Search among crystals of the CdI2 type for a crystal with a given lattice parameter a

Among 9 crystals of the CdI2 type, we look for one with a lattice parameter a of 3.756 Å within 0.040 Å, calculating candidates one at a time with AM05 in SIESTA. The mean atomic mass of each candidate is already known:

| candidate | mean atomic mass (u) |
|---|---|
| Li2F | 11.0 |
| NiTe2 | 104.6 |
| CoTe2 | 104.7 |
| Ta2C | 124.6 |
| Ag2F | 78.2 |
| WMo2 | 125.2 |
| PtTe2 | 150.1 |
| NbMo2 | 94.9 |
| Nb2C | 65.9 |

Earlier results for crystals of the CdI2 type show that those with a higher mean atomic mass mostly have a larger lattice parameter a, which guides the choice. We start with Nb2C, whose lattice parameter a comes out as 3.108 Å. Too low. The next candidate has a higher mean atomic mass: CoTe2, at 104.7 u, gives 3.744 Å. After two runs, CoTe2 meets the target with 3.744 Å.